**Controlling the mean nearest-neighbour distance of PbTiO3 (P4mm) by shear strain between [001] and [110]**

For PbTiO3 (P4mm), we seek the shear strain between [001] and [110] at which the mean nearest-neighbour distance comes to 1.9536 Å within 0.0009 Å, using HSE06 calculations in the unnamed code. Calculations are available only at 0, +2.25, +4.5 and +6.75 %, so the answer must be chosen from these settings.

In the first run, at 0 %, the value obtained is 1.9664 Å. The value from the first run, made at a limiting setting, exceeds the target. The search therefore continues on the only side left, where +2.25 % gives 1.9601 Å.

A linear estimate places the target at about +4.6 %. At +4.5 %, the nearest available setting, the result is 1.9541 Å. The target of 1.9536 Å is thereby reached within the tolerance, after three runs in total.